The aim is to find, by calculation with WC in GPAW, the biaxial strain in the (001) plane for which the minimum direct gap of CdSiAs2 (I-42d) equals 0.419 eV within 0.020 eV. Calculations are available at 0, +1.5, +3 and +4.5 % and at no other settings.

We begin at 0 %, where the calculation yields 0.551 eV.

The first run was placed at one end of the range of settings, and its result came out too high. Only settings on one side are left to try, so the search moves to +3 %, which gives 0.287 eV.

A straight line through the last two runs reaches the target at about +1.5 %. The nearest available setting is +1.5 %, which gives 0.418 eV.

That is close enough to the target of 0.419 eV, so no further run is needed.